**Target minimum optical phonon frequency for ZrTi2N3 (P-3m1): search over the pressure**

This section finds the pressure that gives ZrTi2N3 (P-3m1) a minimum optical phonon frequency of 147.84 cm⁻¹. The tolerance is 0.50 cm⁻¹. PET-OMat-S calculations in UPET are used. Calculations can be done at 0, 2.5, 5 and 7.5 GPa only.

The first run, at 0 GPa, gives 144.83 cm⁻¹. The search started at an end of the range. That result is too low. The remaining settings all lie on one side. We run 2.5 GPa next and obtain 148.16 cm⁻¹. That is close enough to 147.84 cm⁻¹. No further runs are needed.